### Lattice parameter a of ZrC (rock salt) as a function of share of Zr replaced by Ti

The question is this. At what share of Zr replaced by Ti does the lattice parameter a of ZrC (rock salt) reach 4.606 Å, within 0.020 Å? We answer it with PBEsol calculations in VASP 6.6.1. Calculations can be run at 0, 25, 50, 75 and 100 %, and at no other setting.

A first calculation at 75 % gives 4.406 Å.

That is too low. A second point is needed to see the trend. At 50 % the value is 4.506 Å.

On a straight line through the last two results, the target lies at about 25 %. At 25 %, the nearest available setting, we get 4.594 Å.

That is close enough to 4.606 Å. The search stops after three runs.